**The share of S replaced by Sb that gives VS2 (CdI2 type) a chosen lattice parameter a**

At which share of S replaced by Sb does the lattice parameter a of VS2 (CdI2 type) reach 3.156 Å? A deviation of 0.001 Å is allowed. The runs use PBE+D3(BJ) in VASP. The settings at which a calculation may be performed are restricted to 0, 5.56, 12.5 and 25 %.

At 0 %, the first run yields 3.138 Å. The first run used a setting at one end of the range. Its result was too low. Only settings on one side remain. The next run uses 5.56 %. It gives 3.156 Å. This result is within the tolerance. In total the search used two runs.